Which biaxial strain in the (0001) plane puts the mean nearest-neighbour distance of GaAlAs2 (P3m1) at 2.4782 Å, allowing 0.0010 Å either way? Runs with PBEsol in GPAW 26.7.0 provide the answer. Runs were possible at a fixed set of values, namely 0, +1.5, +3 and +4.5 %.

The first run, at 0 %, gives 2.4598 Å. So far the value is too low. Physics tells us that stretching a crystal usually moves its atoms apart. That points the search toward +3 %. The run there gives 2.4787 Å. That is within the tolerance, so the search ends here.